# Search over share of Nb replaced by V for the target lattice parameter a of NbC (rock salt)

This entry tracks a search for the share of Nb replaced by V that brings the lattice parameter a of NbC (rock salt) to 3.0275 Å, within 0.0100 Å, using PBE calculations in VASP 6.6.1. Calculations are available only at the following settings: 0, 33.3, 66.7 and 100 %.

A first calculation at 0 % yields 3.1862 Å. The first run sat at one end of the available settings and its value came out too high. That leaves only the settings on one side, so the next run uses 66.7 %, which gives 3.0304 Å. That is close enough to the target of 3.0275 Å, and the search ends.